# AlInSbP (Pmm2): finding the strain along [001] under uniaxial stress that gives a chosen minimum direct gap

At which strain along [001] under uniaxial stress does the minimum direct gap of AlInSbP (Pmm2) come to 0.388 eV, within 0.008 eV? I answered this with LDA calculations in CP2K. The available settings are -3, -2, -1 and 0 %. No runs are possible between or beyond these values.

I started at 0 %, which gave 0.320 eV.

My first run used a setting at one end of the available range, and its value was already too low. That left only the settings on one side, so I ran -1 % next, which gave 0.362 eV.

A linear estimate from the last two runs points to about -1.6 %. I used -2 %, the closest available setting, and it gave 0.403 eV.

No setting met the tolerance. The target of 0.388 eV lies between the results for -2 % and -1 %, which are neighbouring settings, but neither result is close enough. The closer of the two is -2 %, at 0.403 eV. A straight line between the two results reaches the target at about -1.6 %.

For reference, here are all of these runs in the order they were carried out.

<table>
<tr><th>strain (%)</th><th>minimum direct gap (eV)</th></tr>
<tr><td>0</td><td>0.320</td></tr>
<tr><td>-1</td><td>0.362</td></tr>
<tr><td>-2</td><td>0.403</td></tr>
</table>